### Search for a target minimum direct gap among crystals that contain zinc

Among 13 crystals that contain zinc, a crystal is sought whose minimum direct gap equals 2.3 eV, within 0.1 eV. Each candidate is calculated in turn with PBEsol in GPAW 26.7.0. For the relaxation of the structures, which was done first, PBE was used. Each candidate's mean atomic mass, known beforehand, is given in the following table.

| candidate | structure | mean atomic mass (u) |
|---|---|---|
| Zn3CdTe3S | Pmm2 | 90.43 |
| CdZnS2 | P3m1 | 60.48 |
| MgZn2HgS4 | P3m1 | 60.49 |
| TiZn2GeO6 | R3 | 34.73 |
| Zn2PbSeS2 | P3m1 | 80.18 |
| Zn2CdS3 | P3m1 | 56.56 |
| ZnGeO3 | C2/c | 37.20 |
| ZnCd5SeS5 | P3m1 | 72.23 |
| Mg7ZnO8 | P2/m | 22.72 |
| ZnPb2Te2S | P3m1 | 127.84 |
| Mg5ZnSe6 | R3 | 55.06 |
| MgZn5O6 | P-3m1 | 37.27 |
| ZnCdSn2O4 | Pm | 59.90 |

Previous results show a trend within crystals that contain zinc: a higher mean atomic mass mostly goes with a smaller minimum direct gap. The search uses this to choose. First in line is TiZn2GeO6. Its calculated minimum direct gap is 2.7 eV. Too high a result leads to Mg5ZnSe6, a candidate with a higher mean atomic mass (55.06 u). The calculation gives 2.1 eV. The value is below the target. Moving to a lower mean atomic mass, the search turns to MgZn5O6 (37.27 u), which gives 1.1 eV. Contrary to the rule of thumb, MgZn5O6 gives a value further from the target, which shows that the mean atomic mass is not the only factor. Further candidates are calculated. Because the last result is too low, ZnGeO3 is chosen next for its lower mean atomic mass, 37.20 u. It yields 2.2 eV. Since its value falls within the tolerance, this crystal is the one sought.